**Dependence of the phonon-limited electron mobility at 300 K normal to the strained plane of Zn2TeS (P-4m2) on biaxial strain in the (001) plane**

This section determines the biaxial strain in the (001) plane at which the phonon-limited electron mobility at 300 K normal to the strained plane of Zn2TeS (P-4m2) reaches 557.7 cm²/(V s), within 1.0 cm²/(V s). The question is answered by calculations with PBEsol in Quantum ESPRESSO 7.5. The mobility also draws on other calculations: HSE06 bands from VASP, and GGA electron–phonon couplings from Quantum ESPRESSO. Calculations can be performed only at the following settings: 0, +1.2, +2.4 and +3.6 %.

A first calculation is carried out at 0 % and returns 571.7 cm²/(V s).

A result above the target at the outermost setting leaves only one direction open for the search. The calculation proceeds to +1.2 %, which gives 557.8 cm²/(V s).

With 557.8 cm²/(V s) at +1.2 %, the target is reached. The search thus concluded after two runs.